Question: at which pressure does the lattice parameter a of Ir (fcc) reach 3.918 Å, within 0.001 Å? Calculations with GFN1-xTB in tblite answer it. Runs are possible only at 0, 1.5, 3 and 4.5 GPa.

Starting at 0 GPa, the calculation returns 3.936 Å. The current result is too high. It is known that pressure usually shortens the lattice parameters. This points to 3 GPa, which gives 3.918 Å. The result is close enough to the target of 3.918 Å. The search stops here.